Which of 10 crystals that contain magnesium has an elastic constant C11 of 237.1 GPa, within 8.0 GPa? We calculate the elastic constant C11 one candidate at a time with PET-OMat-S in UPET 0.3.1. Previously calculated volumes per atom of the candidates are given below.

\begin{tabular}{lr}
\hline
candidate & volume per atom (Å³) \\
\hline
MgTiBi2S6 (R3) & 23.19 \\
LaMg (CsCl type) & 31.26 \\
MgRuO3 (R-3) & 10.75 \\
MgAu3 (Cu3Au type) & 17.78 \\
Mg2GeSnO6 (R3) & 10.72 \\
MgFeO2 (R-3m) & 10.12 \\
Mg2GaTl (F-43m) & 23.00 \\
LiMg (CsCl type) & 20.05 \\
MgCuTe2 (P3m1) & 29.74 \\
Mg2Zn4Te3S3 (P3m1) & 25.88 \\
\hline
\end{tabular}

Earlier results show that crystals that contain magnesium with a larger volume per atom mostly have a lower elastic constant C11. The selection follows this trend. First, MgCuTe2 is calculated: 48.4 GPa. The value is too low. MgRuO3, with a smaller volume per atom (10.75 Å³), gives 188.8 GPa. To raise the result, the next candidate has a smaller volume per atom: MgFeO2 at 10.12 Å³, yielding 237.6 GPa. This crystal fulfils the requirement, and the search is complete after three runs.